I searched 10 films with (11-20) faces for an electron affinity of 2.993 eV within 0.060 eV. The electron affinity of each candidate was computed individually with PBE0@PBE in GPAW. All structures had first been relaxed using PBEsol. For each candidate, the band gap was already available from earlier calculations. These values are as follows.

```
candidate          crystal structure                    film  band gap (eV)
Al2GaAs2P(11-20)                P3m1                   4.0 Å          3.294
Zn2TeS(11-20)                    R3m                   4.0 Å          4.359
Zn3Hg2SeS4(11-20)                  –  8 Å, Se at the surface          3.085
LiAgCl2(11-20)                  R-3m                   3.7 Å          6.127
MgCdS2(11-20)                   P3m1                   6.1 Å          4.288
GaN(11-20)                  wurtzite                  14.3 Å          3.805
MgGeSe3(11-20)                   R3c                  13.2 Å          1.908
AlBAs2(11-20)                    R3m                   7.4 Å          1.993
Li2TaNbO6(11-20)                 R-3                  10.3 Å          5.751
CsK3Na2Br6(11-20)                  –  7 Å, Na at the surface          5.718
```

For films with (11-20) faces, earlier results indicate that the electron affinity is mostly smaller where the band gap is larger. I chose the candidates accordingly.

A first calculation for Zn2TeS(11-20) gave 2.391 eV. To bring the value up, I chose Al2GaAs2P(11-20), whose band gap is smaller at 3.294 eV. Its result was 3.087 eV. To bring the value down, I chose GaN(11-20), whose band gap is larger at 3.805 eV. Its result was 3.301 eV. Contrary to the rule, GaN(11-20) took the value further from the target, which shows that the band gap alone does not decide. With the result too high, a larger band gap was called for, and MgCdS2(11-20) (4.288 eV) came next, giving 2.981 eV. This crystal is the one that was sought, and the search ended after four runs.